In this exercise we ask at which biaxial strain in the (001) plane the density of Zr3HfO8 (P-4m2) reaches 6.77 g/cm³, within 0.02 g/cm³. We answer it with PET-OMat-S calculations in UPET 0.3.1. Only the settings -2, -1, 0, +1 and +2 % are open to us, so we work with these.

Our first try is at 0 %, and it comes out at 6.99 g/cm³.

With the result too high, we use a piece of physics: stretching a crystal usually lowers its density. That puts the next setting at +2 %, and the calculation gives 6.77 g/cm³. That is close enough to the target of 6.77 g/cm³, and we can stop.